### Finding a crystal with a chosen band gap among crystals that contain magnesium

This section searches 14 crystals that contain magnesium for one with a band gap of 5.55 eV. A deviation of 0.20 eV is allowed. Each candidate is calculated separately with PBEsol in GPAW 26.7.0.

We begin with known values. The following table gives the formation energy of each candidate from earlier calculations.

```json
[
  {"candidate": "Mg6AgAu (P4/mmm)", "formation energy (eV/atom)": -0.23},
  {"candidate": "Mg2ZnCdW4O16 (C2)", "formation energy (eV/atom)": -2.21},
  {"candidate": "MgCu2GeTe4 (I-4)", "formation energy (eV/atom)": -0.23},
  {"candidate": "Mg2P2O7 (C2/m)", "formation energy (eV/atom)": -2.57},
  {"candidate": "Cs2Mg2SbP (P4mm)", "formation energy (eV/atom)": -0.61},
  {"candidate": "SrMgCuBi2 (P3m1)", "formation energy (eV/atom)": -0.31},
  {"candidate": "Mg6TeSeS4 (R3)", "formation energy (eV/atom)": -1.27},
  {"candidate": "Mg3HgS4 (P-4m2)", "formation energy (eV/atom)": -1.12},
  {"candidate": "NaMgHCl2 (P2/m)", "formation energy (eV/atom)": -1.31},
  {"candidate": "Mg3Cd3P4 (P-42m)", "formation energy (eV/atom)": -0.17},
  {"candidate": "MgCu2SnSe4 (I-42m)", "formation energy (eV/atom)": -0.49},
  {"candidate": "Mg2CdBi2 (P-3m1)", "formation energy (eV/atom)": -0.08},
  {"candidate": "NaLaMg4Sb4 (P2/m)", "formation energy (eV/atom)": -0.62},
  {"candidate": "Mg7Al (P-6m2)", "formation energy (eV/atom)": 0.02}
]
```

The choice of candidate follows earlier results. For crystals that contain magnesium, the band gap mostly falls as the formation energy rises.

First, Cs2Mg2SbP is calculated. The result is 0.93 eV. Since the value is too low, the search moves to a lower formation energy. The next candidate is Mg2P2O7, with -2.57 eV/atom. It gives 5.50 eV. The target of 5.55 eV is met within the tolerance. The search over crystals took two runs.